**Searching crystals that contain vanadium for a target bulk modulus**

The target is a bulk modulus of 57 GPa, within 7 GPa. There are 12 crystals that contain vanadium to choose from. Candidates are calculated one by one, using SevenNet-0 in SevenNet. Earlier calculations give the volume per atom of each candidate. The table lists them.

```json
[
  {"candidate": "YV2InO8 (I-4)", "volume per atom (Å³)": 11.877},
  {"candidate": "HfVB2 (P4/mmm)", "volume per atom (Å³)": 12.296},
  {"candidate": "Nb3V3Ga2 (R32)", "volume per atom (Å³)": 15.660},
  {"candidate": "Ti4V4Mn4FeCo3 (I4mm)", "volume per atom (Å³)": 12.412},
  {"candidate": "La2VAlO6 (P4/mmm)", "volume per atom (Å³)": 11.762},
  {"candidate": "Ca2VNiO6 (P4/mmm)", "volume per atom (Å³)": 11.107},
  {"candidate": "V4AlSe8 (F-43m)", "volume per atom (Å³)": 20.907},
  {"candidate": "VW2MoC4 (Pmm2)", "volume per atom (Å³)": 10.212},
  {"candidate": "TaVCN (P3m1)", "volume per atom (Å³)": 10.351},
  {"candidate": "ZrVSi4 (P2/c)", "volume per atom (Å³)": 14.748},
  {"candidate": "V3MoO8 (Cm)", "volume per atom (Å³)": 12.692},
  {"candidate": "V6SnPb (Pm-3)", "volume per atom (Å³)": 15.539}
]
```

Earlier results for crystals that contain vanadium show a trend. Those with a larger volume per atom mostly have a lower bulk modulus. This guides the choice. The first calculation is for V3MoO8. It gives a bulk modulus of 117 GPa. This lies above the target. A larger volume per atom should help. ZrVSi4 is taken next, with a volume per atom of 14.748 Å³. The result is 152 GPa. Against the rule of thumb, ZrVSi4 moved the result away from the target. The volume per atom is not the only factor. The search continues. Since the result exceeds the target, the next candidate has a larger volume per atom. I took V4AlSe8 (20.907 Å³) and obtained 54 GPa. The value lies within the tolerance. The crystal we wanted has been found.